We want the mean nearest-neighbour distance of TaW3SeS7 (P3m1) to come to 2.444 Å, give or take 0.002 Å, by changing the biaxial strain in the (0001) plane. Each run is a calculation with PBE+D3(BJ) in VASP. Only the following settings are available for runs: -3, -1.5, 0, +1.5 and +3 %.

A first calculation at 0 % yields 2.433 Å. Our current result is too low. We know that stretching a crystal usually moves its atoms apart, and this tells us to move to +1.5 %. There the value is 2.443 Å. We have reached the target of 2.444 Å within the tolerance, which ends the search.